Calculations with PET-OMat-S in UPET are used to identify which of 12 crystals that contain lanthanum has a maximum zone-centre phonon frequency without LO shift of 146.96 cm⁻¹, to within 20.00 cm⁻¹. They are done one candidate at a time.

Earlier calculations give the bulk modulus for each candidate, as shown below.

```
candidate	bulk modulus (GPa)
La2AlRuO6 (R-3)	181.9
LaZn3C2 (P6/mmm)	109.3
La2Pt3Ru3B4 (P6/mmm)	198.2
NaLaBiI (P4/mmm)	30.6
LaRu3Pb2 (P6/mmm)	120.1
LaSm (R-3m)	27.0
Ba2LaFeO6 (Fm-3m)	100.1
LaY2 (P-6m2)	31.8
La3AlB (Pm-3m)	45.0
LaMnCoGe2 (I-4m2)	93.2
LaZnAuBi2 (P3m1)	41.1
LaGa5Ir (P4/mmm)	79.8
```

Earlier results for crystals that contain lanthanum show that those with a higher bulk modulus mostly have a higher maximum zone-centre phonon frequency without LO shift. This guides the choice of the next candidate. For LaMnCoGe2, taken first, the result is 269.52 cm⁻¹. Too high. We move to a lower bulk modulus and take La3AlB, whose bulk modulus is 45.0 GPa. The result is 179.58 cm⁻¹. According to a straight line through the last two points, the target lies at a bulk modulus of about 27.5 GPa. The remaining candidate closest to this is LaSm (27.0 GPa), giving 78.92 cm⁻¹. A straight line through the last two results puts the target at a bulk modulus of about 39.2 GPa. Of the remaining candidates, LaZnAuBi2 comes nearest (41.1 GPa), and it gives 146.53 cm⁻¹. The result falls within the tolerance, and the search among the crystals stops here after four runs.